Searching among crystals that contain calcium for a chosen shear modulus

Which of 16 crystals that contain calcium reaches a shear modulus of 46.9 GPa, within 3.0 GPa? To answer this, I computed the shear modulus of one candidate at a time with PBEsol in the unnamed code. Table 1 lists the formation energy of each candidate, taken from earlier calculations.

```
candidate,structure,formation energy (eV/atom)
Ca4Bi2O,I4/mmm,-1.57
CaSO4,Pmn2_1,-2.28
Ca3SiTe,P-6m2,-0.78
Ca2Ge,antifluorite,-0.62
CaTiO3,cubic perovskite,-3.18
Ca2PtO4,Pbam,-2.08
BaCaAlRuO6,F-43m,-2.34
Ca4As2O,I4/mmm,-1.76
SrCa2F6,P-3m1,-3.95
CaMg2ZnCd2S6,Cm,-1.12
CaMgO4,P2_1/c,-1.86
Ca3VO4,Pm-3m,-2.62
Ca2ZnO3,P-3m1,-2.45
Ca2ScBiO6,R-3,-2.50
CaIr2O6,P-31m,-1.31
Ca6PbBiN2,Fm-3m,-0.97
```

Among crystals that contain calcium, a higher formation energy has in earlier calculations mostly gone together with a lower shear modulus, and I relied on this to choose the next candidate.

The search opened with Ca3SiTe, which yielded 16.2 GPa.

Since the result is below the target, the next candidate was Ca4As2O, with a lower formation energy of -1.76 eV/atom. This gave 44.0 GPa.

The crystal thus meets the criterion, and the search was complete after two runs.